Which of the 13 films with (100) faces has an electron affinity of 3.06 eV, to within 0.10 eV? The electron affinity is calculated for one candidate at a time with HSE03 in VASP 6.6.1. All structures were first relaxed with PBEsol and then used unchanged in the calculations. Earlier calculations give the following values of band gap for the candidates.

| candidate | crystal structure | film | band gap (eV) |
|---|---|---|---|
| HfWO4(100) | P2_1 | 9.8 Å | 0.684 |
| HfTiO4(100) | I-4m2 | 5.8 Å | 3.837 |
| GaIn2As3(100) | I-4m2 | 8.4 Å | 1.385 |
| TiAg4S4(100) | I-42m | 11.8 Å | 1.521 |
| ZrTiO4(100) | I-4m2 | 3.9 Å | 5.021 |
| TiSnO4(100) | I-4m2 | 3.8 Å | 4.151 |
| GaCu2BSe4(100) | I-4 | 10.8 Å | 0.717 |
| PbTe(100) | NiAs type | 4.5 Å | 1.333 |
| LaCuSeO(100) | P4/nmm | 6.0 Å | 1.716 |
| Mg4CdS5(100) | I-4m2 | 8.1 Å | 3.461 |
| La2Si3N4O3(100) | P-42_1m | 3.9 Å | 3.460 |
| MgGeN2(100) | Pna2_1 | 5.5 Å | 2.436 |
| Al2GaSb2As(100) | Imm2 | 8.5 Å | 1.304 |

For films with (100) faces, earlier calculations indicate that a smaller electron affinity mostly accompanies a larger band gap. The candidates are ranked accordingly. The calculation for TiSnO4(100), the first candidate, yields an electron affinity of 4.49 eV. The result lies above the target. We therefore move to a larger band gap and try ZrTiO4(100) (5.021 eV), which gives 3.06 eV. This crystal meets the target of 3.06 eV, which concludes the search after two runs.